Our task is to find the share of Ir replaced by Ag that brings the density of Mn3IrN (Pm-3m) to 8.88 g/cm³, within 0.20 g/cm³. Each trial is a calculation with PBE, run in Quantum ESPRESSO. Runs can only be made at 0, 33.3, 66.7 and 100 %.

A first calculation at 0 % gives 10.37 g/cm³.

The first setting tried was the outermost one available. The value it produced was too high. Only one direction is left open. The next run uses 66.7 % and returns 8.34 g/cm³.

A straight line through the last two runs reaches the target at about 49 %. The nearest available setting is 33.3 %, which gives 9.34 g/cm³.

The settings 33.3 % and 66.7 % are neighbours, and the target of 8.88 g/cm³ lies between their results. Neither result is within the tolerance, though. The closest is 33.3 %, with 9.34 g/cm³. A straight line between the two results reaches the target at about 49 %.